Selecting a crystal by effective electron mass from crystals of space group Pm

The task is to find, among 9 crystals of space group Pm, one with an effective electron mass of 0.228 mₑ within 0.010 mₑ. Candidates are calculated one by one with r2SCAN in the unnamed code. The geometries used here had been relaxed with PBE.

The table gives the minimum direct gap of the candidates, known from earlier calculations.

| candidate | minimum direct gap (eV) |
|---|---|
| BaSrTi2O6 | 2.84 |
| BaCdSeO | 0.73 |
| Hg5PbS6 | 0.72 |
| HfGe5N8 | 1.96 |
| BaMgSeO | 2.42 |
| Zn3CdO4 | 0.72 |
| Ge5SnN8 | 1.72 |
| BaZnSeO | 1.35 |
| ZnAl6SiN8 | 4.35 |

Among crystals of space group Pm, a larger minimum direct gap has mostly gone with a larger effective electron mass in earlier results, and the search uses this as a guide.

For the first candidate, BaSrTi2O6, the effective electron mass comes out as 0.913 mₑ. This is too high, so the next candidate has a smaller minimum direct gap: Hg5PbS6, at 0.72 eV. It gives 0.227 mₑ. Its result meets the target of 0.228 mₑ within the tolerance, and the search among the crystals ends.